### Finding the strain along [0001] under uniaxial stress that gives WMo2 (CdI2 type) a chosen Fermi velocity

We want to find the strain along [0001] under uniaxial stress at which WMo2 (CdI2 type) has a Fermi velocity of 7.28 ×10⁵ m/s, within 0.01 ×10⁵ m/s. To find it, we use calculations with PBE, carried out in GPAW. Calculations are available only at the following settings: -1.5, 0, +1.5 and +3 %.

We start at 0 % and obtain 7.35 ×10⁵ m/s.

This is too high, and a single run does not show which way to go. So a second run is made at +1.5 %. It gives 7.28 ×10⁵ m/s.

That is close enough to 7.28 ×10⁵ m/s, and the search stops after two runs.